Among 12 crystals that contain copper, I look for one with a product of resistivity and mean free path of 7.452 ×10⁻¹⁶ Ω m², allowing 0.200 ×10⁻¹⁶ Ω m² either way. Each candidate is calculated separately with r2SCAN in the unnamed plane-wave code.

For each candidate, the volume per atom is known from earlier calculations and is given here.

```json
[
  {"candidate": "TiCuW", "structure": "P4/nmm", "volume per atom (Å³)": 14.577},
  {"candidate": "Cu3Ag", "structure": "Cmmm", "volume per atom (Å³)": 13.010},
  {"candidate": "Cu2Rh", "structure": "CdI2 type", "volume per atom (Å³)": 12.413},
  {"candidate": "AlCuRu2", "structure": "Pmm2", "volume per atom (Å³)": 13.255},
  {"candidate": "BaCuGe3", "structure": "I4mm", "volume per atom (Å³)": 21.188},
  {"candidate": "InCu2", "structure": "cubic Laves", "volume per atom (Å³)": 14.637},
  {"candidate": "Cu2AgRu", "structure": "P3m1", "volume per atom (Å³)": 13.592},
  {"candidate": "In2CuAu", "structure": "P-3m1", "volume per atom (Å³)": 20.418},
  {"candidate": "Nb3Cu", "structure": "Cmmm", "volume per atom (Å³)": 16.476},
  {"candidate": "Al3NiCuRh", "structure": "Amm2", "volume per atom (Å³)": 13.051},
  {"candidate": "CuAgRhIr", "structure": "P3m1", "volume per atom (Å³)": 14.256},
  {"candidate": "CuIrWMo", "structure": "Pmm2", "volume per atom (Å³)": 14.289}
]
```

I choose the next candidate using a trend from earlier results: in crystals that contain copper, a larger volume per atom mostly comes with a larger product of resistivity and mean free path. I start with Al3NiCuRh, whose product of resistivity and mean free path comes out as 11.159 ×10⁻¹⁶ Ω m². To bring the value down, I go to a crystal with a smaller volume per atom: Cu2Rh (12.413 Å³). It gives 7.044 ×10⁻¹⁶ Ω m². A straight line through the last two results puts the target at a volume per atom of about 12.476 Å³. Of the crystals left, Cu3Ag comes nearest, with 13.010 Å³, and it gives 7.518 ×10⁻¹⁶ Ω m². That matches the target of 7.452 ×10⁻¹⁶ Ω m², and I stop after three runs.